At which biaxial strain in its plane does the mean nearest-neighbour distance of Hg3AsSe4I (single layer) reach 2.5930 Å, within 0.0008 Å? Calculations with SevenNet-l3i5 in SevenNet answer the question. Calculations are available only at 0, +0.5, +1 and +2 %.

The calculation at 0 %, the first in the series, gives 2.5868 Å. The value found up to this point is too low. Stretching a crystal usually moves its atoms apart, so the search moves to +0.5 %, where the result is 2.5888 Å.

The last two runs, joined by a straight line, point to about +1.55 %. The nearest setting on offer is +2 %. It gives 2.5948 Å. The target lies between the results at +0.5 % and +2 %, so the next run is at +1 %, between the two. It gives 2.5908 Å. The settings +1 % and +2 % are neighbours, and the target of 2.5930 Å lies between their results, yet neither result falls within the tolerance. The closer of the two is +2 %, with 2.5948 Å. A straight line between the two results would reach the target at about +1.55 %.